This search looks for the biaxial strain in the (001) plane at which the density of ReMoTe2S2 (Imm2) comes to 7.66 g/cm³, to within 0.01 g/cm³. PET-OMAD-S calculations, run in UPET. Runs are possible only at -1.2, 0, +1.2 and +2.4 %.

The starting run, at 0 %, yields 7.78 g/cm³. As stretching a crystal usually lowers its density, a value that is too high calls for a step toward +2.4 %. That run gives 7.66 g/cm³. This is within tolerance of the target, so the search ends.